## The Debye temperature of crystals of space group P-1: locating a target value

The task is to find, among 10 crystals of space group P-1, a crystal whose Debye temperature is 400 K. A deviation of 20 K is allowed. The calculations use PET-OMAD-S in UPET 0.3.1, one crystal after another.

The mean atomic mass of each candidate is already known. It is listed below.

```
candidate     mean atomic mass (u)
Na2Co4CuAgO8                 36.32
Si4GeC                       32.83
ScV2GaO8                     28.71
Tl2SnSe3                    127.40
V4AgBiO12                    39.59
In2AuSb2                    134.03
ZrHfPb4                     183.09
V2GaBiO8                     42.38
La3SiI5                     119.92
RuAs4                        80.15
```

What do earlier results tell us? For crystals of space group P-1, the Debye temperature is mostly lower when the mean atomic mass is higher. We pick candidates with this in mind.

1. The first candidate is ScV2GaO8. Its Debye temperature comes out as 537 K.
2. The result lies above the target. So we turn to RuAs4, which has a higher mean atomic mass of 80.15 u. Its value is 394 K.

This matches the target of 400 K, so this crystal is the answer.